We look for the biaxial strain in the (001) plane that brings the band gap of ZrHfO4 (P-4m2) to 4.270 eV (tolerance 0.020 eV), using PBEsol in Quantum ESPRESSO 7.5. Runs are possible only at -1.5, -0.75, 0, +0.75 and +1.5 %.

Starting at -0.75 %, the calculation returns 4.302 eV. This exceeds the target, but one result cannot say which way to move. A second run at +0.75 % gives 4.105 eV. Since the results at -0.75 % and +0.75 % bracket the target, we try 0 % in between and get 4.262 eV. That is within the tolerance. The search ends after three runs.